## Finding the biaxial strain in the (0001) plane that gives BN (P6_3/mmc) the wanted mean nearest-neighbour distance

The question is at which biaxial strain in the (0001) plane the mean nearest-neighbour distance of BN (P6_3/mmc) reaches 1.438 Å, within 0.001 Å. We answer it with rVV10 calculations in VASP 6.6.1. The set of possible runs is limited to -1, -0.5, 0, +0.5 and +1 %.

At 0 %, the first calculation comes out at 1.452 Å. The value so far is too high. We know that stretching a crystal usually moves its atoms apart, so the next setting should lie on the side that corrects this. That points to −0.5 %, which gives 1.445 Å. A straight line through the last two results hits the target at roughly −1.00 %. The nearest setting to that is −1 %, which gives 1.438 Å. That is within the tolerance, so the search ends here, after three runs.